We want the density of WSe2 (P6_3/mmc) to come to 9.557 g/cm³, give or take 0.010 g/cm³, and we look for the strain along [1-100] under uniaxial stress that does this. Each run is a PBE+D3(BJ) calculation in GPAW. Keep in mind that runs are possible only at -1.6, -0.8, 0, +0.8 and +1.6 %.

At -1.6 %, the starting point, the result is 9.656 g/cm³.

So far the result is too high. We know that stretching a crystal usually lowers its density, and this tells us which side to move to. The next setting is 0 %, and it gives 9.553 g/cm³. This is close enough to 9.557 g/cm³, so the search is complete after two runs.